The target is a minimum direct gap of 5.23 eV for Li2O (antifluorite), within 0.02 eV, and the variable to adjust is the strain along [001] under uniaxial stress. Each run was a calculation with PBEsol+D3(BJ) in SIESTA. For this part of the report, the only settings that could be modelled were 0, +1.5, +3 and +4.5 %.

I started at 0 %, which gives 5.45 eV.

The first run used the setting at one end of the available range, and the value it gave was too high. This meant that only the settings on one side of it were left to try, so the next run used +3 %, which gave 5.23 eV.

The result is within the tolerance of the target, so the search finished after two runs.